Using PBEsol in GPAW, we search for the pressure at which the lattice parameter c of CoNiRuSi6 (I4mm) comes to 16.8123 Å, allowing a deviation of 0.0060 Å. We can run the calculation only at 0, 1.5, 3, 4.5 and 6 GPa.

The first run, at 0 GPa, gives 16.8407 Å.

So far the value is too high. Given that pressure usually shortens the lattice parameters, the search turns to 1.5 GPa, where the calculation yields 16.8129 Å. Here the result reaches the target of 16.8123 Å within the tolerance, and the search ends.